**Adjusting biaxial strain in the (11-20) plane to reach a target mean nearest-neighbour distance for NbAu2 (P6/mmm)**

Which biaxial strain in the (11-20) plane gives NbAu2 (P6/mmm) a mean nearest-neighbour distance of 2.6938 Å, within 0.0040 Å? Each run is an r2SCAN calculation in GPAW 26.7.0. The available settings are -4.5, -3, -1.5 and 0 %, and no runs can be made at other values.

At 0 % the calculation gives 2.7202 Å. The last result is too high, and stretching a crystal usually moves its atoms apart. The next run therefore uses -1.5 % and gives 2.6959 Å. That is near enough to 2.6938 Å, so the search ends after two runs.